Question: which of 11 crystals of space group P4/mmm has an elastic constant C33 of 183.22 GPa, within 9.00 GPa? The elastic constant C33 is calculated for one candidate at a time with SevenNet-0 in SevenNet 0.13.0. For each candidate, the volume per atom is already known from earlier calculations:

```
candidate	volume per atom (Å³)
Co6NiPt	11.53
BaSrNb2O6	14.01
Mn5Ni4Pt	13.04
K6IBrO2	30.20
Ba2GaAuO4	17.14
SnPb3S4	26.56
NbW3	16.58
HfVB2	12.30
MnAl2Ru	13.43
BaCaNb2O6	13.80
NaAgO	16.26
```

Guided by earlier results for crystals of space group P4/mmm, where a larger volume per atom mostly came with a lower elastic constant C33, the search picks candidates accordingly. MnAl2Ru was calculated first and gives 138.13 GPa. Too low. Moving to a smaller volume per atom, the next candidate is Co6NiPt (11.53 Å³), which gives 239.34 GPa. The next choice follows a straight line through the last two results, which reaches the target at a volume per atom near 12.58 Å³. Nearest remaining is HfVB2 (12.30 Å³), with 509.95 GPa. Against expectation, HfVB2 lands further from the target. Volume per atom alone does not decide the outcome, and the search goes on. With the result too high, the search moves to Mn5Ni4Pt, whose volume per atom is 13.04 Å³, a larger value. It yields 178.13 GPa. Result within tolerance: Mn5Ni4Pt, with 178.13 GPa. Runs made: four runs.